Goal: find the biaxial strain in the (001) plane at which the band gap of Si3Ge3N8 (Pm) reaches 2.713 eV, within 0.030 eV. Calculated with PBE in VASP. Settings are limited to -2.4, -1.2, 0, +1.2 and +2.4 %. Other values cannot be run.

First run at 0 %: 3.084 eV. Too high. Probe at -2.4 % to find the direction. It gives 3.264 eV.

Last step made it worse. Reversed to +2.4 %. Value: 2.713 eV. The result is within the tolerance. The search is finished after three runs.